Setting pressure so that In2TeSe (P4/mmm) has the wanted volume per atom

Question: at which pressure does the volume per atom of In2TeSe (P4/mmm) reach 24.658 Å³, within 0.100 Å³? Answered with r2SCAN calculations in VASP. Calculations can be done at 0, 1.5, 3 and 6 GPa only.

The first run, at 0 GPa, gives 26.162 Å³. So far the result is too high. Because pressure lowers the volume per atom, the search moves to 1.5 GPa. The result there is 25.391 Å³.

On a straight line through the last two runs, the target falls at about 2.9 GPa. The run at 3 GPa, closest to that, gives 24.727 Å³. That lies close enough to the target of 24.658 Å³, and the search stops here after three runs.